Among 12 crystals of space group P-43m that contain sulfur, one with a Debye temperature of 214.9 K ± 7.0 K is sought. Each candidate is calculated in turn, using PET-MAD-S 1.6 in UPET.

The mean atomic mass of each candidate is already known:

<table>
<tr><th>candidate</th><th>mean atomic mass (u)</th></tr>
<tr><td>Cd4Se3S</td><td>90</td></tr>
<tr><td>Hg3PbS4</td><td>117</td></tr>
<tr><td>Li3NbS4</td><td>30</td></tr>
<tr><td>Y4P2S3</td><td>57</td></tr>
<tr><td>Rb4SnS4</td><td>65</td></tr>
<tr><td>Cd4SeS3</td><td>78</td></tr>
<tr><td>Hg4SeS3</td><td>122</td></tr>
<tr><td>Zn4SeS3</td><td>55</td></tr>
<tr><td>Hg4Se3S</td><td>134</td></tr>
<tr><td>K4SnS4</td><td>45</td></tr>
<tr><td>Cs4SeS4</td><td>82</td></tr>
<tr><td>NbCu3S4</td><td>51</td></tr>
</table>

Earlier results for crystals of space group P-43m that contain sulfur show that those with a higher mean atomic mass mostly have a lower Debye temperature. This guides the choice of candidates. The search begins with Cd4Se3S, which gives 186.6 K. Below target. Cd4SeS3, whose mean atomic mass is lower at 78 u, gives 193.7 K. By a linear estimate from the last two results, the target lies at about 42 u in mean atomic mass. Next is K4SnS4 (45 u): 227.0 K. The last two results, joined by a straight line, place the target near a mean atomic mass of 57 u. Y4P2S3, with 57 u, is closest of those left. Result: 214.7 K. With a target of 214.9 K, this crystal meets the criterion, and no further crystals are needed.